The band gap across crystals that contain germanium: a search for one value

Among 10 crystals that contain germanium, we look for one with a band gap of 3.432 eV, within 0.200 eV. We calculate candidates one by one with GLLB-SC in GPAW. PBEsol supplies the relaxed structures on which these calculations rest.

Our starting point is the mean atomic mass of each candidate, listed below.

```
candidate  structure  mean atomic mass (u)
CaTi2GeO6      Fm-3m                 30.44
Si3GeO8          P-4                 23.74
SiGeN2O         P2_1                 28.95
Si5Ge3         P-43m                 44.79
TiGeO4          Imm2                 30.75
SiGe            R-3m                 50.36
HfGeO4          Cmmm                 52.52
Si4GeSn       C222_1                 50.61
MgGeN2          R-3m                 31.24
SiGe3          P-4m2                 61.49
```

Among crystals that contain germanium, a higher mean atomic mass mostly goes with a smaller band gap, according to earlier results. This guides our next pick.

Our first choice, Si4GeSn, yields 0.767 eV.

That is too low, so we turn to a crystal with a lower mean atomic mass: Si5Ge3, with 44.79 u. It gives 0.832 eV.

Since the value lies below the target, we move to a lower mean atomic mass and take TiGeO4, at 30.75 u. It yields 6.048 eV.

That is too high, so we turn to a crystal with a higher mean atomic mass: MgGeN2, with 31.24 u. It gives 4.329 eV.

With a target of 3.432 eV, the results and the search rule bound the mean atomic mass below by 31.24 u and above by 44.79 u. No untried candidate lies within these bounds, so the search stops after four runs without a result. The closest result is that of MgGeN2, 4.329 eV.